Crystals of space group P-3m1 that contain sulfur: screening by Young's modulus

Goal: which of 9 crystals of space group P-3m1 that contain sulfur has a Young's modulus of 54.57 GPa, within 1.00 GPa? Young's modulus calculated one candidate at a time, with PET-MAD-S 1.6+D3(BJ) in UPET 0.3.1. Earlier calculations give the volume per atom of each candidate. They are listed below.

| candidate | volume per atom (Å³) |
|---|---|
| W2TeS3 | 19.64 |
| Hf3Se2S4 | 23.29 |
| Pt3SnS8 | 19.65 |
| TiSn2Se2S4 | 22.80 |
| In2SeS | 27.81 |
| LiSbS2 | 20.05 |
| WSeS | 19.31 |
| ZrSn3S8 | 22.96 |
| MoSeS | 19.25 |

For crystals of space group P-3m1 that contain sulfur, a larger volume per atom mostly goes with a lower Young's modulus. That is from earlier results. We use it to pick the next candidate.

Run 1 is ZrSn3S8. Its Young's modulus comes out at 55.78 GPa. Too high. Next comes Hf3Se2S4, whose volume per atom is larger at 23.29 Å³. Its result is 55.14 GPa. This is the crystal we were looking for. The search ends.